# Search over biaxial strain in the (001) plane for a given density of Al2Ni3Ag3 (Pmm2)

This search determines the biaxial strain in the (001) plane that gives Al2Ni3Ag3 (Pmm2) a density of 8.13 g/cm³ within 0.01 g/cm³. Each run is a PBE calculation in VASP 6.6.1. Only the following settings can be computed: -2, -1, 0, +1 and +2 %.

The initial run is at 0 %. It gives 8.09 g/cm³. So far the result is too low. It is known that stretching a crystal usually lowers its density. This points to −2 % as the next setting, and it gives 8.22 g/cm³. The linear estimate from the last two runs is about −0.6 %. The closest setting that can be run is −1 %, and it gives 8.16 g/cm³. Between −1 % and 0 % no further setting is available, and the target of 8.13 g/cm³ falls between their results. Neither is close enough. −1 % comes nearest with 8.16 g/cm³. A linear estimate puts the target at roughly −0.6 %.